Finding the pressure that gives GaInN2 (P3m1) the wanted minimum direct gap

This memo tracks a search on GaInN2 (P3m1). The pressure is varied until the minimum direct gap is 0.267 eV within 0.009 eV. All runs use WC in FLEUR MaX-R8.1. The input structures had already been relaxed using PBE. The run grid is fixed at 0, 2, 4, 6 and 8 GPa. Points between these settings cannot be run.

The first run is at 0 GPa. It gives 0.172 eV. Run one was made at an extreme setting and came out too low. That leaves settings on one side only. 2 GPa is next, with a result of 0.222 eV.

A linear estimate puts the target near 3.8 GPa. The run at 4 GPa, the nearest available, gives 0.268 eV. The target was 0.267 eV. This result is within the tolerance, so the search stops.